This search covers 9 crystals that contain germanium and targets an effective hole mass of 2.65 mₑ within 0.10 mₑ. The effective hole mass is calculated for each candidate in turn, with optB86b-vdW in VASP 6.6.1. We used structures previously relaxed at the PBEsol level.

From earlier calculations, the candidates have the following values of band gap.

\begin{tabular}{lrr}
\hline
candidate & structure & band gap (eV) \\
\hline
Zn2GeO3 & P3m1 & 0.5 \\
Si7Ge3 & Imm2 & 0.4 \\
Si7Ge & Amm2 & 0.5 \\
Ge2N2O & Cc & 2.5 \\
Li4SiGeO6 & Cm & 4.3 \\
Ba2GeSnF12 & C2/m & 5.4 \\
ZrGePb2O6 & Amm2 & 2.5 \\
HfSi2GeO8 & Pm & 2.0 \\
CsGeI3 & R3m & 0.8 \\
\hline
\end{tabular}

We are guided by a trend from earlier results for crystals that contain germanium: a larger band gap mostly comes with a larger effective hole mass.

The first result, for HfSi2GeO8, is 1.65 mₑ.

The value is too low, and Li4SiGeO6, having a larger band gap of 4.3 eV, is therefore examined. It gives 2.67 mₑ.

With this result the crystal meets the target of 2.65 mₑ, and we stop after two runs.